**Tuning the volume per atom of Sn5Te3Se2 (R-3m) by strain along [0001] under uniaxial stress**

Objective: find the strain along [0001] under uniaxial stress at which the volume per atom of Sn5Te3Se2 (R-3m) reaches 28.88 Å³ within 0.02 Å³. Each run is an LDA calculation in SIESTA 5.4.2. Runs are available only at the following settings: -2.4, -1.2, 0, +1.2 and +2.4 %.

The first run is made at 0 % and gives 28.94 Å³. As stretching a crystal usually gives it more volume, a value that is too high indicates on which side to continue. The next run uses -2.4 % and yields 28.72 Å³. Assuming a linear dependence between the last two runs gives -0.7 %. The closest setting available, -1.2 %, yields 28.83 Å³. No available setting meets the tolerance. The target of 28.88 Å³ falls between the results for -1.2 % and 0 %, which are adjacent settings. Closest result: 28.83 Å³, with -1.2 %. A straight line between the two results gives the target at approximately -0.7 %.